### The volume per atom of crystals of space group R3m and the search for a target value

The question in this part is which of 11 crystals of space group R3m has a volume per atom of 24.1 Å³, within 0.7 Å³, where the volume per atom is calculated for one candidate at a time with PET-OMat-S+D3(BJ) in UPET. For each candidate, the mean atomic mass is already known, as shown in the table below.

```
candidate	mean atomic mass (u)
Al3In2SbAs4	73
GaTlTeSe	120
Y2Sc2AlN5	36
LiScTeSe	65
AlInAsP	62
Al2Ga2InP5	46
InSbTe2Se	114
Ga7Sb3As4	82
InSbTe2S	105
AlInCdO4	45
Mg2AsCl	40
```

For crystals of space group R3m, earlier results indicate that a higher mean atomic mass usually goes together with a larger volume per atom. This helped in deciding which candidate to try.

1. I started with InSbTe2Se, and its volume per atom comes out as 29.1 Å³.
2. Because the last result is too high, Ga7Sb3As4 was taken next, as its mean atomic mass of 82 u is lower, and the calculation gives 25.4 Å³.
3. A linear estimate from the last two results places the target near a mean atomic mass of 71 u. Among the candidates left, Al3In2SbAs4 is closest at 73 u, and its result is 26.3 Å³.
4. The value for Al3In2SbAs4 moved away from the target instead of toward it, so the mean atomic mass is not the whole story, and further candidates were tried. Since the result is too high, I chose a crystal with a lower mean atomic mass next, namely AlInAsP (62 u), and it gives 24.1 Å³.

Finally, AlInAsP gives 24.1 Å³, meeting the target of 24.1 Å³ after four runs.